Films that contain nitrogen and their ionisation energies: finding the one we needed

The search ran over 15 films that contain nitrogen, looking for an ionisation energy of 6.476 eV within 0.100 eV. Candidates were calculated one after another with PBEsol in VASP. All the crystal structures had been relaxed beforehand with PBE, and those were the structures the calculations used. Here is the band gap for each candidate, as known from earlier calculations.

```
candidate       crystal structure                     film  band gap (eV)
Sn3N4(0001)                P6_3/m                    3.5 Å          1.133
Si2N2O(010)                Cmc2_1                    5.5 Å          2.510
Al2InN3(11-20)                  –  10 Å, In at the surface          1.101
Al4N3F3(100)                   C2                   16.4 Å          1.573
Al3AsN2(100)                 Imm2                    4.9 Å          0.949
GaN(10-10)               wurtzite                    5.6 Å          1.785
Mg2SiSnN4(100)                I-4                    4.7 Å          0.721
ScAl2N3(10-10)              P-3m1                    9.1 Å          1.395
GeSnN2(010)                  Ima2                    7.8 Å          1.125
YSc2N3(010)                  Immm                    4.7 Å          0.447
ScInN2(11-20)                R-3m                    6.6 Å          0.332
Ga2PN(11-20)                 P3m1                    7.1 Å          1.004
SiGeN2O(010)                   Cc                    8.5 Å          2.219
YSc2GaN4(110)                   –  10 Å, Ga at the surface          0.239
Sc2AlN3(10-10)              P-3m1                   13.4 Å          0.841
```

Earlier work on films that contain nitrogen had shown that a larger band gap mostly meant a higher ionisation energy, so we chose accordingly.

The first candidate was Sn3N4(0001), and its ionisation energy came out as 6.113 eV.

The value was too low. Next came ScAl2N3(10-10), a crystal with a larger band gap (1.395 eV), and it gave 4.168 eV.

Against the rule, ScAl2N3(10-10) ended up further from the target, a reminder that band gap was not everything. We carried on. To bring the value up, the next pick had a larger band gap. It was Si2N2O(010), whose band gap was 2.510 eV, and the result was 6.416 eV.

This was the crystal we wanted, so we stopped there.